We want to find the pressure at which the density of SiS2 (I-42d) comes to 2.413 g/cm³, to within 0.020 g/cm³, and use rSCAN calculations in GPAW 26.7.0 for this purpose. Runs exist for 0, 1.5, 3 and 6 GPa and for no other settings, so the question has to be answered on this grid.

At 0 GPa, the starting point, the result is 2.292 g/cm³.

Our current result is too low. We know from physics that pressure raises the density. This points to 3 GPa as the next setting, and the calculation gives 2.506 g/cm³.

A linear estimate based on the last two runs places the target at roughly 1.7 GPa. At 1.5 GPa, the closest setting we can use, the result is 2.406 g/cm³.

The result therefore meets the target of 2.413 g/cm³ within the tolerance, and we end the search.

Each run mentioned above appears in the table that follows, in the sequence in which it was carried out.

```
pressure (GPa)  density (g/cm³)
0                         2.292
3                         2.506
1.5                       2.406
```